### Finding the biaxial strain in the (0001) plane that gives SiSnC2 (P3m1) a set mean nearest-neighbour distance

GPAW calculations with RPBE+D3 guide the search. The target is a mean nearest-neighbour distance of 1.9532 Å for SiSnC2 (P3m1), within 0.0010 Å. We vary the biaxial strain in the (0001) plane. The runs exist for -2.25, -1.5, -0.75 and 0 %, and for no other settings.

The search starts at 0 %, with a result of 1.9661 Å. Our current result is too high. Because stretching a crystal usually moves its atoms apart, we choose -1.5 % next. That run gives 1.9528 Å. We are within the tolerance now, and the search stops after two runs.